Finding which of the 13 crystals that contain silicon has a density of 2.994 g/cm³, within 0.200 g/cm³, meant calculating the candidates one after the other, which I did with SevenNet-0 in SevenNet. The mean atomic mass was known beforehand for all candidates, and I have listed it in the table below.

<table>
<tr><th>candidate</th><th>structure</th><th>mean atomic mass (u)</th></tr>
<tr><td>BaHfFe2Si2</td><td>P4mm</td><td>81</td></tr>
<tr><td>VRuSi4</td><td>P4/mmm</td><td>44</td></tr>
<tr><td>Zr3PtSi4</td><td>Pm</td><td>73</td></tr>
<tr><td>Zr3HfSi4</td><td>Pm</td><td>71</td></tr>
<tr><td>Si5Ge2SnC4</td><td>P3m1</td><td>38</td></tr>
<tr><td>HfSi3PbO9</td><td>P-6c2</td><td>44</td></tr>
<tr><td>Co3NiSiGe</td><td>P3m1</td><td>56</td></tr>
<tr><td>SiGe4Sn3</td><td>R3</td><td>84</td></tr>
<tr><td>ScSi</td><td>Cmcm</td><td>37</td></tr>
<tr><td>HfSiGe2O8</td><td>Pm</td><td>40</td></tr>
<tr><td>SiO2</td><td>P6_322</td><td>20</td></tr>
<tr><td>SiS2</td><td>I-42d</td><td>31</td></tr>
<tr><td>Si9Ge2C</td><td>P3m1</td><td>34</td></tr>
</table>

Earlier results for crystals that contain silicon show that those with a higher mean atomic mass mostly have a higher density, and I used this to guide the choice. My first choice was Si5Ge2SnC4, and its density turned out to be 4.364 g/cm³. Being too high, the result pointed to a crystal with a lower mean atomic mass. That was SiO2, at 20 u, with a result of 2.044 g/cm³. The last two results, joined by a straight line, point to a mean atomic mass of about 27 u. Among the remaining crystals SiS2 is closest, with 31 u, and it gave 2.199 g/cm³. This was too low, which called for a higher mean atomic mass. I chose ScSi at 37 u, and the result was 3.343 g/cm³. A linear estimate from the last two results gives a mean atomic mass of roughly 35 u, so I took Si9Ge2C, the nearest of those left at 34 u, and got 2.945 g/cm³. That matches 2.994 g/cm³, so this crystal is the one the search was after.